The following runs, performed with PET-OMat-S in UPET 0.3.1, seek the biaxial strain in the (0001) plane that brings the in-plane stress of Ga2O3 (R-3c) to 9.29 GPa, with a tolerance of 1.00 GPa. Calculations are available only at the following settings: -2.4, -1.2, +1.2 and +2.4 %.

Starting at −2.4 %, the value obtained is −10.29 GPa. So far the result is too low. It is known that more stretching needs more tensile stress. The search therefore moves to −1.2 %, which yields −5.20 GPa.

A straight line through the last two runs reaches the target at about +2.2 %. The nearest available setting is +2.4 %, which gives 9.36 GPa. With this result inside the tolerance, the search is complete after three runs.